The question here is at which share of In replaced by Sc the effective electron mass of In2O3 (Pbcn) reaches 1.42 mₑ, within 0.06 mₑ, and calculations with SCAN in VASP are used to answer it. The calculations, however, can be carried out only at the settings 0, 25, 50, 75 and 100 %, and the answer must therefore be sought among these values.

The search opens with a run at 75 %, which gives 0.59 mₑ. This is too low, and since a single run does not show which way to go, a second run is made at 100 %. It gives 1.41 mₑ. The result falls within the tolerance of the target, and the search is complete after two runs.